### Ti2ZnPd (P4/mmm): biaxial strain in the (001) plane needed for a given volume per atom

Target: volume per atom of 15.921 Å³ for Ti2ZnPd (P4/mmm), within 0.020 Å³. Setting to vary: biaxial strain in the (001) plane. Calculations with MACE-MPA-0 in MACE. We can compute at -1, 0, +1 and +2 % and at no other settings.

First run at 0 %: 15.750 Å³. So far the value is too low. We know that stretching a crystal usually gives it more volume. That points to +1 %, which gives 15.851 Å³. By a straight line through the last two points, the target lies at about +1.7 %. The run at +2 %, the closest setting available, gives 15.959 Å³. No setting meets the target. The target of 15.921 Å³ lies between the results for +1 % and +2 %. Neither result is within the tolerance. The closest is +2 %, with 15.959 Å³. A straight line between the two results reaches 15.921 Å³ at about +1.6 %.